For Ga2InSb3 (Imm2), the biaxial strain in the (001) plane giving a strain normal to the plane of 1.90 % within 0.20 % is sought by calculation (PBE+D3(BJ), CP2K 2026.2). Runs can be set up at -2, -1, +1 and +2 %. Intermediate settings are not possible.

Initial setting +2 %. Result: −2.04 %. The value is too low. A crystal that is stretched in a plane usually gets thinner across it, so the search moves to +1 %, which gives −1.04 %. A straight line through the last two runs reaches the target at about −1.9 %. Nearest available setting −2 %: 1.96 %. The target was 1.90 %, and this result is within tolerance. Done.